**Finding the strain along [0001] under uniaxial stress at which LiAlO2 (R-3m) reaches a target minimum direct gap**

Finding the strain along [0001] under uniaxial stress at which the minimum direct gap of LiAlO2 (R-3m) is 6.55 eV, within 0.01 eV, took several PBE calculations in Elk 10.4.9, which I describe below. For the structures, I took the ones previously relaxed with PBEsol. The settings open to us are -0.5, 0, +0.5 and +1 %, and no other values can be run.

The first setting was 0 %, with a result of 6.59 eV. The value was too high. A single run says nothing about the direction, so the second run went to -0.5 %, where the result was 6.63 eV.

A straight line through the last two runs reaches the target at about +0.50 %, and the nearest setting available is +0.5 %, which gave 6.55 eV. Since this lies within the tolerance, the search was complete after three runs.